# Matching a required maximum zone-centre phonon frequency without LO shift within crystals that contain nickel

Candidates: 14 crystals that contain nickel. The maximum zone-centre phonon frequency without LO shift of each is calculated in turn with PBE in GPAW until one reaches 228.4 cm⁻¹ within 7.0 cm⁻¹. The table below gives the mean atomic mass of every candidate, which is known beforehand.

| candidate | mean atomic mass (u) |
|---|---|
| Fe2NiPt (Pmmm) | 91.37 |
| FeNiSi2 (P2_1) | 42.68 |
| NbAl2Ni (I-4m2) | 51.39 |
| Ni2AuSn (Heusler) | 108.27 |
| CoNiSn2 (P4/mmm) | 88.76 |
| Fe3Co2Ni (P4/mmm) | 57.35 |
| Zn2GaNi3 (P4/mmm) | 62.76 |
| NiCu2 (fluorite) | 61.93 |
| V2Ni (antifluorite) | 53.53 |
| NiAg3 (Cu3Au type) | 95.58 |
| AlNi2W (Heusler) | 82.05 |
| NiCu3 (Cu3Au type) | 62.33 |
| SrNi2As2 (I4/mmm) | 70.97 |
| FeNiPtMo (P4mm) | 101.39 |

Within crystals that contain nickel, earlier results link a higher mean atomic mass to a lower maximum zone-centre phonon frequency without LO shift in most cases. The selection relies on this. Starting with NiCu2, the calculated maximum zone-centre phonon frequency without LO shift is 252.9 cm⁻¹. Since the value exceeds the target, SrNi2As2 is chosen next for its higher mean atomic mass of 70.97 u. Result: 226.2 cm⁻¹. This is the crystal sought, and the search ends.